Task: among 13 crystals of two elements, identify one whose elastic constant C12 is 93.0 GPa to within 6.0 GPa. The elastic constant C12 is obtained with rev-vdW-DF2 calculations in CP2K 2026.2, one crystal at a time. The candidates and their volumes per atom, as found in earlier calculations, are given in the table.

| candidate | volume per atom (Å³) |
|---|---|
| AgCl (zinc blende) | 27.0 |
| Pd3Sn (Cu3Au type) | 16.6 |
| Al2Cu (antifluorite) | 16.1 |
| ScCu (CsCl type) | 16.9 |
| WSe3 (P4/nmm) | 34.4 |
| TaAs (I4_1md) | 17.6 |
| WC (wurtzite) | 12.5 |
| LiCl (I4/mmm) | 20.2 |
| BSb (zinc blende) | 18.5 |
| CuCl (zinc blende) | 19.6 |
| WO2 (P6_3/mmc) | 11.4 |
| CeO2 (fluorite) | 13.6 |
| TaGe (zinc blende) | 24.9 |

In earlier results for crystals of two elements, the volume per atom and elastic constant C12 mostly move in opposite directions, a larger volume per atom going with a lower elastic constant C12. This shapes the choice.

Starting with WSe3, the calculated elastic constant C12 is 45.0 GPa. The value is too low. Moving to a smaller volume per atom, TaGe (24.9 Å³) gives 86.1 GPa. The result is too low, so a crystal with a smaller volume per atom comes next: LiCl, with a volume per atom of 20.2 Å³. It gives 11.2 GPa. The result for LiCl moved away from the target, against the rule of thumb, so the volume per atom is not all that counts. The search continues. Since the value falls short of the target, we choose a smaller volume per atom: WO2 (11.4 Å³), which gives 178.5 GPa. Linearly, the target corresponds to a volume per atom of about 15.9 Å³. Among the remaining crystals, Al2Cu, with 16.1 Å³, is nearest. It gives 63.2 GPa. From the last two results, a straight line places the target at about 14.9 Å³ in volume per atom. We take CeO2 (13.6 Å³) and obtain 96.3 GPa. This is the crystal we were looking for, so the search ends here.